For SiGeO4 (C2), the minimum direct gap is to be brought to 4.24 eV, within 0.01 eV, by choosing the biaxial strain in the (001) plane. Calculations with PBE in Quantum ESPRESSO 7.5 at different settings settle the question. Calculations are available only at 0, +1.5, +3 and +4.5 %, so the answer has to be chosen from among these settings.

We begin at 0 % and obtain 4.36 eV.

We started at one end of the available settings, and the value there is too high. Only the settings on the opposite side can help, so the next run uses +3 % and yields 4.24 eV.

The result agrees with 4.24 eV to within the tolerance, and no further runs are needed.